We have 12 films that contain gallium. We want one with an ionisation energy of 5.575 eV, give or take 0.030 eV. Each candidate is calculated separately with PBEsol in GPAW. All structures had been relaxed in advance. That relaxation used LDA, a different method.

For each candidate, the band gap has been calculated before. These values are collected below.

| candidate | crystal structure | film | band gap (eV) |
|---|---|---|---|
| GaTlSe2(100) | I4/mcm | 15.6 Å | 0.421 |
| GaInAsN(11-20) | R3m | 3.6 Å | 1.559 |
| Ga3AlAs4(010) | Cm | 6.0 Å | 0.852 |
| Al3GaSbAs3(010) | Cm | 10.2 Å | 0.570 |
| GaCu2BSe4(100) | I-4 | 13.3 Å | 0.281 |
| Ga2AsP(11-20) | R3m | 3.9 Å | 1.655 |
| Ga2SbP(11-20) | R3m | 4.0 Å | 1.559 |
| GaInN2(11-20) | P3m1 | 6.6 Å | 0.994 |
| GaSb(110) | zinc blende | 17.1 Å | 0.476 |
| GaAlP2(11-20) | P3m1 | 11.5 Å | 1.477 |
| GaInSb2(100) | Pmn2_1 | 8.8 Å | 0.975 |
| GaCuO2(10-10) | P6_3/mmc | 12.7 Å | 0.831 |

Earlier results for films that contain gallium show a trend. Those with a larger band gap mostly have a higher ionisation energy. We use this to guide our choice.

1. The first candidate is GaInN2(11-20). Its ionisation energy comes out as 5.508 eV.
2. The target is higher than this. We move to a crystal with a larger band gap. That is GaAlP2(11-20), at 1.477 eV. The result is 5.580 eV.

Here we have found the crystal we were looking for. No more candidates need checking.